# Density of states near the Fermi level of YRh (CsCl type) as a function of thickness of a film with (110) faces

At which thickness of a film with (110) faces does the density of states near the Fermi level of YRh (CsCl type) come to 0.641 states/eV per atom, within 0.002 states/eV per atom? Calculations with PBEsol, performed in VASP, are used to answer this. Calculations are available only at the following settings: 4.8, 7.2, 9.6 and 12 Å.

The search begins at 12 Å, which gives 0.652 states/eV per atom. With the first run at the limit of the range giving too high a value, the remaining settings all lie on one side of it. Of these, 7.2 Å is taken next. The result is 0.641 states/eV per atom. This is within the tolerance of the target, and the search ends.